# Screening crystals of four elements for a target density

The question was which of 12 crystals of four elements had a density of 7.484 g/cm³, within 0.200 g/cm³. The density was calculated for one candidate at a time with rev-vdW-DF2 in VASP.

The mean atomic mass was already known for each candidate and is listed below.

<table>
<tr><th>candidate</th><th>structure</th><th>mean atomic mass (u)</th></tr>
<tr><td>GaInTeSe</td><td>Cm</td><td>98</td></tr>
<tr><td>Sc2Ge2Se2S3</td><td>P3m1</td><td>54</td></tr>
<tr><td>InPbH2N</td><td>P-6m2</td><td>68</td></tr>
<tr><td>GaB2PN2</td><td>Cm</td><td>25</td></tr>
<tr><td>CdCu2PbSe4</td><td>P4mm</td><td>95</td></tr>
<tr><td>CdSnI2Br2</td><td>C2/m</td><td>107</td></tr>
<tr><td>Zr2HfVO8</td><td>P3m1</td><td>45</td></tr>
<tr><td>Lu2AlAuSe5</td><td>P3m1</td><td>108</td></tr>
<tr><td>Ta4WN4Cl4</td><td>P3m1</td><td>85</td></tr>
<tr><td>Co2P2Se3S3</td><td>R3</td><td>51</td></tr>
<tr><td>SnPb4TeSe4</td><td>R3m</td><td>139</td></tr>
<tr><td>NbW2MoTe8</td><td>Pmm2</td><td>131</td></tr>
</table>

Earlier results for crystals of four elements showed that those with a higher mean atomic mass mostly had a higher density, and this guided the choice of candidates. The first candidate was GaInTeSe, whose density came out as 5.857 g/cm³. To raise the value, NbW2MoTe8 was calculated next, its mean atomic mass being 131 u and thus higher. The result was 8.518 g/cm³. Taking a linear estimate through the two latest results, the target corresponded to a mean atomic mass of about 118 u. Lu2AlAuSe5 came nearest with 108 u and gave 7.529 g/cm³. With this result the crystal sought was found, and no further candidates were calculated.